### Pressure as a control parameter for the mean nearest-neighbour distance of YInMoSnS8 (I-4m2)

The target is a mean nearest-neighbour distance of 2.3593 Å for YInMoSnS8 (I-4m2), with an accepted deviation of 0.0020 Å. The required pressure is found from a series of PET-MAD-S 1.6 calculations in UPET 0.3.1. Runs are restricted to the settings 0, 1.5, 3 and 4.5 GPa.

The first run is made at 1.5 GPa and gives 2.3461 Å. So far the result is too low. It is known that pressure usually brings the atoms closer together. The search is therefore moved to 0 GPa, and 2.3594 Å is obtained. The target is thereby met within the tolerance, so no further runs are made.